The biaxial strain in the (10-10) plane at which Na2Sb4O11 (R-3c) attains a given band gap

The question is at which biaxial strain in the (10-10) plane the band gap of Na2Sb4O11 (R-3c) reaches 1.02 eV, within 0.02 eV. Calculations with PBEsol in CP2K provide the answer. The atomic positions and cell shapes had been optimized beforehand with r2SCAN. Calculations are available only at -1, 0, +1 and +2 %, so the search is confined to these settings.

The search begins at 0 %, where the value is 0.91 eV.

This is too low, and a single run does not show in which direction to move, so a second calculation is made at -1 %. It gives 1.02 eV. This lies within the tolerance, and the search ended there.